We search 12 films with (11-20) faces for one with an ionisation energy of 4.82 eV within 0.05 eV, calculating the ionisation energy with r2SCAN in GPAW 26.7.0 for one candidate at a time.

Earlier calculations provide the band gap for every candidate, as the following table shows.

```
candidate          crystal structure    film  band gap (eV)
Cd2PCl(11-20)                    R3m   8.6 Å          1.293
InP(11-20)                  wurtzite   4.1 Å          2.281
ZnHgSe2(11-20)                  P3m1   4.1 Å          2.340
AlIn2P2N(11-20)                 P3m1   7.7 Å          1.180
ZnCd2TeSe2(11-20)               P3m1   4.4 Å          2.385
SnPbTeSe(11-20)                  R3m   4.4 Å          1.351
Al2SbAs(11-20)                   R3m  10.5 Å          0.850
GaInSb2(11-20)                   R3m   9.1 Å          0.900
Zn2TeSe(11-20)                  P3m1   6.3 Å          2.568
Cd2PI(11-20)                    P3m1   4.3 Å          2.537
NaYS2(11-20)                    R-3m   5.9 Å          2.016
Ba2PCl(11-20)                   R-3m   6.9 Å          0.837
```

The choice follows a trend from earlier results for films with (11-20) faces: those with a larger band gap mostly show a higher ionisation energy. The search begins with Ba2PCl(11-20), which yields 2.91 eV. To bring the value up, we select ZnHgSe2(11-20), whose band gap of 2.340 eV is larger, and obtain 6.07 eV. This is too high, so we turn to a crystal with a smaller band gap: SnPbTeSe(11-20), with 1.351 eV, gives 4.80 eV. This crystal therefore matches the target of 4.82 eV, and the search stops after three runs.